**The biaxial strain in the (111) plane at which ScAl (CsCl type) reaches a target density of states near the Fermi level**

We look for the biaxial strain in the (111) plane that brings the density of states near the Fermi level of ScAl (CsCl type) to 0.48 states/eV per atom within 0.01 states/eV per atom, using PBE in SIESTA. The set of possible settings consists of 0, +1.5, +3 and +4.5 % and nothing in between.

The first run, at 0 %, gives 0.42 states/eV per atom. We start at the end of the available settings, and the value comes out too low. The remaining settings all lie on one side, so we take +3 % next and find 0.48 states/eV per atom. We accept this result, since it falls within the tolerance around the target 0.48 states/eV per atom. The search ends after two runs.